Protocol: finding a chosen substitution energy within a set of cadmium-doped crystals

Target: a substitution energy of 1.245 eV, within 0.200 eV, among 10 cadmium-doped crystals. Method: PBEsol in VASP 6.6.1, one candidate per run. Earlier calculations give the distance to the site's neighbours for every candidate, as the following table shows.

```
candidate	crystal structure	defect	mean distance to neighbours (Å)
Nb3Bi	Pm-3n	Cd-doped, cell of 32 atoms	2.945
Mg3TeSeS	P3m1	Cd-doped, cell of 24 atoms	2.617
Li2Mg2BiAs	P-4m2	Cd-doped, cell of 24 atoms	3.049
Sc2AlInN4	Pmm2	Cd-doped, cell of 32 atoms	2.372
YCu	CsCl type	Cd-doped, cell of 32 atoms	3.072
In	fcc	Cd-doped, cell of 27 atoms	3.284
AlGa2N3	Immm	Cd-doped, cell of 30 atoms	2.243
SrAg4BiSb	R3m	Cd-doped, cell of 28 atoms	3.146
Li2Ta2PbO7	I4/mmm	Cd-doped, cell of 24 atoms	2.200
TaBiSN2	P-6m2	Cd-doped, cell of 30 atoms	2.323
```

The choice of candidates is guided by a trend seen in earlier results for cadmium-doped crystals: where the distance to the site's neighbours is larger, the substitution energy is mostly lower.

1. The first run is for Cd-doped Li2Mg2BiAs and gives 0.696 eV.
2. The value is too low. We move to a smaller distance to the site's neighbours and take Cd-doped Mg3TeSeS (2.617 Å), which gives 1.369 eV.

With this the search is complete. This crystal meets the target of 1.245 eV within the tolerance.